For Li2TaNbO6 (C2), the strain along [010] under uniaxial stress giving a mean nearest-neighbour distance of 1.9772 Å (within 0.0005 Å) is determined by a series of PBEsol runs in VASP. Calculations are available for -2, -1, 0, +1 and +2 % only.

The search is started at +2 %, which gives 1.9740 Å. A value that is too low was obtained in the first run, which used the extreme setting. Only one side is therefore left, and 0 % is run next, giving 1.9786 Å. The target is estimated at about +0.6 % by a straight line through the last two points. A run at +1 %, the nearest available setting, gives 1.9762 Å. No setting meets the target. The neighbouring settings 0 % and +1 % give results on either side of 1.9772 Å, but neither lies within the tolerance. The closer of the two is +1 %, with 1.9762 Å. Linear interpolation between them reaches the target at about +0.6 %.